The task: among 12 crystals that contain tantalum, find one with a density of states near the Fermi level of 0.68 states/eV per atom, give or take 0.05 states/eV per atom. Each candidate is calculated separately with PBEsol, using VASP. The table below lists the mean nearest-neighbour distance of each candidate, known from earlier calculations.

| candidate | structure | mean nearest-neighbour distance (Å) |
|---|---|---|
| TaWMo2 | P2/m | 2.7321 |
| TiTa2 | cubic Laves | 2.8498 |
| Ta4SnPbC4 | P3m1 | 2.1655 |
| TaC | P6_3mc | 2.0722 |
| TaMoSi3Ge | Amm2 | 2.6508 |
| ScTaZnRe | F-43m | 2.7670 |
| TaRhIr2 | P4/mmm | 2.7360 |
| Ti2Ta2NiIr5 | P4mm | 2.6431 |
| TaAlCuPt | F-43m | 2.6792 |
| TiTaNb2 | P4mm | 2.8092 |
| TiTa2MoC2 | P3m1 | 2.1426 |
| Ta2AgRu | I4/mmm | 2.8187 |

Among crystals that contain tantalum, a larger mean nearest-neighbour distance has mostly gone with a higher density of states near the Fermi level in earlier results, which tells us where to look.

Starting with TaRhIr2, we get 0.40 states/eV per atom. Since the result is too low, TiTa2 comes next. Its mean nearest-neighbour distance of 2.8498 Å is larger. The calculation gives 2.00 states/eV per atom. A straight line through the last two results puts the target at a mean nearest-neighbour distance of about 2.7559 Å. Of the remaining candidates, ScTaZnRe comes nearest (2.7670 Å), and it gives 0.64 states/eV per atom. This crystal fits the target, and the search is done.